### Searching among crystals of space group I4/mmm for a chosen maximum zone-centre phonon frequency without LO shift

The search covers 12 crystals of space group I4/mmm, with the goal of a maximum zone-centre phonon frequency without LO shift of 226 cm⁻¹ within 10 cm⁻¹. One candidate at a time is calculated with PBEsol, run in SIESTA 5.4.2.

The table below gives the mean nearest-neighbour distance of each candidate, taken from earlier calculations.

```
candidate,mean nearest-neighbour distance (Å)
Al3Mo,2.679
CsZn2Al2,2.849
KZn2Al2,2.764
NaZn2Al2,2.704
YRh2Si2,2.522
ScAu2,2.855
TaAl3,2.708
NbGa3,2.678
RbZn2Al2,2.805
Sr2TiO4,2.102
Ag3Pt,2.830
CuAg3,2.801
```

Among crystals of space group I4/mmm, a larger mean nearest-neighbour distance has mostly gone together with a lower maximum zone-centre phonon frequency without LO shift in earlier results, and the search uses this as a guide.

The first calculation, for YRh2Si2, yields a maximum zone-centre phonon frequency without LO shift of 466 cm⁻¹. The value is above the target. The next candidate therefore has a larger mean nearest-neighbour distance: ScAu2, at 2.855 Å, gives 222 cm⁻¹. Its result matches the target of 226 cm⁻¹ within the tolerance, so the search stops after two runs with this crystal.